### Screening crystals of three elements by formation energy

This search covers 13 crystals of three elements. The goal is a formation energy of -0.818 eV/atom, within 0.100 eV/atom. Each candidate is calculated in turn with PBE+U in VASP.

For reference, the table gives the volume per atom of all candidates. The numbers are from earlier calculations.

| candidate | structure | volume per atom (Å³) |
|---|---|---|
| GdAl7Au3 | R-3c | 18.3 |
| Zr2CoO5 | Cmcm | 13.8 |
| EuGa3Ni2 | Cmcm | 17.1 |
| Gd5In11Ni6 | Cmmm | 21.1 |
| Mn4B6O15 | P1 | 12.1 |
| Ni6SnO8 | Cc | 18.4 |
| Gd6GaNi2 | Immm | 25.6 |
| V4HgO10 | C2/m | 14.0 |
| In2Co2O5 | P6_3/mmc | 13.4 |
| Co2AgF6 | P4_2/mnm | 13.0 |
| Eu2Mn12Co5 | R-3m | 13.7 |
| Sr2Ni7F18 | P-1 | 12.2 |
| CaNiF5 | C2/c | 14.3 |

For crystals of three elements, earlier data link volume per atom and formation energy. A larger volume per atom mostly comes with a higher formation energy. The search follows this link.

The first crystal tried is Zr2CoO5, with a formation energy of -3.223 eV/atom. The last result is too low. A larger volume per atom should help, so Gd6GaNi2 (25.6 Å³) is calculated. It gives -0.295 eV/atom. The value is too high. The next crystal, Gd5In11Ni6, has a smaller volume per atom of 21.1 Å³. The result is -0.396 eV/atom. This is too high. So a crystal with a smaller volume per atom is next: Ni6SnO8, with 18.4 Å³. It gives -0.860 eV/atom. The target is met by Ni6SnO8, with -0.860 eV/atom, after four runs.